I wanted to know at which biaxial strain in the (001) plane the mean nearest-neighbour distance of La2In8Ir (P4/mmm) would come to 3.067 Å, within 0.002 Å. This was worked out with PBEsol calculations in GPAW 26.7.0. Because runs were possible at 0, +1.2, +2.4 and +3.6 % only, the search was restricted to this set of settings.

A first run was made at 0 %. It gave 3.042 Å. At this point the value was too low. From physics, stretching a crystal usually moves its atoms apart. Following this, +1.2 % was run next and gave 3.056 Å. A linear estimate from the last two runs put the target at about +2.1 %. The closest setting available was +2.4 %, and the run there gave 3.066 Å. This met the target of 3.067 Å within the tolerance, so the search was complete.